Which of the 14 crystals that contain zinc has a formation energy of -1.180 eV/atom, within 0.080 eV/atom? We calculate the formation energy of one candidate after another with SevenNet-0 in SevenNet. We begin from the volumes per atom obtained in earlier calculations, shown for each candidate in the table that follows.

```json
[
  {"candidate": "MgZnO2", "structure": "I4_1/amd", "volume per atom (Å³)": 9.90},
  {"candidate": "Zn4SiSnO8", "structure": "C2/m", "volume per atom (Å³)": 11.16},
  {"candidate": "ZnCdSnO4", "structure": "Pmma", "volume per atom (Å³)": 13.41},
  {"candidate": "ZnCuPb2O6", "structure": "R3", "volume per atom (Å³)": 12.60},
  {"candidate": "Zn2SiO4", "structure": "I-42d", "volume per atom (Å³)": 11.83},
  {"candidate": "Zr3Hf2NbZn6", "structure": "Cmm2", "volume per atom (Å³)": 18.46},
  {"candidate": "Zn2GaNO2", "structure": "Cmc2_1", "volume per atom (Å³)": 12.24},
  {"candidate": "Na2MnZnSb2", "structure": "P-4m2", "volume per atom (Å³)": 25.08},
  {"candidate": "ZnCrInFe", "structure": "P4mm", "volume per atom (Å³)": 14.86},
  {"candidate": "MgZnNF", "structure": "P-6m2", "volume per atom (Å³)": 12.43},
  {"candidate": "ZnGeAs2", "structure": "I-42d", "volume per atom (Å³)": 23.54},
  {"candidate": "Zn6Te5Se", "structure": "C2/m", "volume per atom (Å³)": 23.24},
  {"candidate": "RbZn2BBr2O3", "structure": "R32", "volume per atom (Å³)": 24.62},
  {"candidate": "Mn2ZnAl4Ni", "structure": "Pmmm", "volume per atom (Å³)": 13.45}
]
```

To decide which candidate to try, we rely on earlier results for crystals that contain zinc, in which those with a larger volume per atom mostly also have a higher formation energy. Beginning with MgZnO2, we find a formation energy of -2.044 eV/atom. The value is too low. A larger volume per atom should help, so we take ZnCrInFe, whose volume per atom is 14.86 Å³, and obtain 0.213 eV/atom. A linear estimate based on the last two results gives a volume per atom of about 11.80 Å³, and Zn2SiO4, with 11.83 Å³, is closest among the remaining candidates. Its result is -2.059 eV/atom. Drawing a straight line through the last two results, we expect the target near a volume per atom of 13.00 Å³. The closest remaining candidate is ZnCuPb2O6 (12.60 Å³), which yields -0.878 eV/atom. Since the result is above the target, we turn to a crystal with a smaller volume per atom, namely Zn2GaNO2 (12.24 Å³). It gives -1.146 eV/atom. This is the crystal we were looking for, so the search ends here after five runs.